The question is which of 11 crystals that contain tantalum has a transverse speed of sound of 4.48 km/s, within 0.08 km/s. I calculated the transverse speed of sound one candidate at a time with PBE in SIESTA 5.4.2. Here is the mean nearest-neighbour distance for each candidate, taken from earlier calculations:

| candidate | mean nearest-neighbour distance (Å) |
|---|---|
| BaTaO3 (cubic perovskite) | 2.232 |
| TaMo (CsCl type) | 2.797 |
| Na2TaNbO6 (P4/mmm) | 2.151 |
| TaNbN2 (P-6) | 2.092 |
| TiTaRu2 (Heusler) | 2.715 |
| TaVN2 (P-6m2) | 2.138 |
| TaNiSi (half-Heusler) | 2.458 |
| TaNbN2 (P-6m2) | 2.236 |
| TaSi (Cmmm) | 2.598 |
| TiTaAl2 (Pmmm) | 2.825 |
| TaIr3 (Cu3Au type) | 2.775 |

Earlier results for crystals that contain tantalum suggest that the transverse speed of sound is mostly lower when the mean nearest-neighbour distance is larger. That guided my choice.

I began with TaVN2. Its transverse speed of sound comes out at 4.66 km/s. With the value too high, the next candidate is TaNbN2 (P-6m2), with a larger mean nearest-neighbour distance (2.236 Å). It yields 4.52 km/s. This is the one, and the search ends here.